At which pressure does the lattice parameter a of Al2GaInO6 (R3) come to 5.008 Å, within 0.002 Å? We answer this with PBEsol calculations in VASP. The settings we can compute are limited to 0, 2.5, 5 and 7.5 GPa.

To begin with, we calculate at 7.5 GPa and get 4.959 Å. So far the result is too low. We know that pressure usually shortens the lattice parameters, and that points the search toward 2.5 GPa. The run with 2.5 GPa gave 4.991 Å.

A straight line through the last two runs reaches the target at about -0.2 GPa. The nearest available setting is 0 GPa, which gives 5.008 Å. This meets the target of 5.008 Å within the tolerance, so no further runs are needed.

Here is a summary of all the runs above, listed in the order we ran them.

| pressure (GPa) | a (Å) |
|---|---|
| 7.5 | 4.959 |
| 2.5 | 4.991 |
| 0 | 5.008 |